Among 13 crystals of space group I4_1/amd, the one with a maximum zone-centre phonon frequency without LO shift of 650.93 cm⁻¹, within 30.00 cm⁻¹, was sought. The maximum zone-centre phonon frequency without LO shift was calculated for one candidate at a time with r2SCAN in the unnamed plane-wave code. The mean nearest-neighbour distance of each candidate, as known from earlier calculations, is listed in the following table.

```
candidate,mean nearest-neighbour distance (Å)
LaGa2,2.77
TaBO4,1.56
ThGa2,2.70
NbBO4,1.56
LuPO4,1.66
SrAg2S2,2.51
HfNbC2,2.28
SrAg2O2,2.16
HfSiSe4,2.35
BiPO4,1.69
HfCdN2,2.22
MgHfN2,2.20
YPO4,1.67
```

Earlier results for crystals of space group I4_1/amd show that those with a larger mean nearest-neighbour distance mostly have a lower maximum zone-centre phonon frequency without LO shift. This relation was used to guide the choice of candidates.

First, HfCdN2 was calculated, yielding a maximum zone-centre phonon frequency without LO shift of 529.42 cm⁻¹.

This result is too low, so a candidate with a smaller mean nearest-neighbour distance was taken next: SrAg2O2, with a mean nearest-neighbour distance of 2.16 Å. It gave 537.79 cm⁻¹.

As the value fell short of the target, BiPO4, whose mean nearest-neighbour distance is smaller at 1.69 Å, was calculated next and gave 1018.58 cm⁻¹.

A mean nearest-neighbour distance between 1.69 Å and 2.16 Å was indicated for the wanted crystal by the results obtained so far and by the rule that guided the search. No remaining candidate has a mean nearest-neighbour distance within that range, and the search was concluded with no crystal found after three runs. The closest value among the crystals examined was 537.79 cm⁻¹, for SrAg2O2.